### Crystals that contain molybdenum: identification of a crystal with a specified bulk modulus

Task: among 14 crystals that contain molybdenum, find one with a bulk modulus of 136.0 GPa ± 6.0 GPa. Candidates are calculated one by one with PET-MAD-S 1.6 in UPET 0.3.1. The formation energy of each candidate, taken from earlier calculations, is listed below.

```
candidate,formation energy (eV/atom)
TaWMo2N4 (Pmm2),-0.5931
VMoC2 (R3m),0.1725
NbMo2N3 (P6_3/mmc),-0.7272
VMo3 (Immm),-0.1128
Ti4V3MoN4 (Pmm2),-1.1759
Ti2Al12WMo (I4/mmm),-0.3635
Zr2W3MoN6 (Cm),-0.7579
Hf3Ti2MoN6 (P-62m),-1.6772
Nb2WMo (Cmmm),-0.0406
AlMoC (P31m),-0.0139
WMoAsP3 (Cm),-0.4007
ZrMo2N3 (P-6m2),-0.7975
WMoSi4 (Cmme),-0.3890
HfVMoSi6 (P2),-0.3993
```

For crystals that contain molybdenum, a higher formation energy has mostly been found together with a lower bulk modulus in earlier results. The next candidate was selected on this basis.

The first candidate is Ti2Al12WMo. Its bulk modulus comes out as 115.7 GPa.

Below target, hence a candidate with a lower formation energy: TaWMo2N4 (formation energy −0.5931 eV/atom) gives 279.6 GPa.

A straight line through the last two results puts the target at a formation energy of about −0.3919 eV/atom. Of those left, WMoSi4 comes nearest (−0.3890 eV/atom) and gives 196.1 GPa.

Closest result so far: 115.7 GPa, for Ti2Al12WMo. By the guiding rule and the computed values, the wanted formation energy should fall between −0.3890 eV/atom and −0.3635 eV/atom. No untried candidate is found there, so the search toward 136.0 GPa is closed after three runs.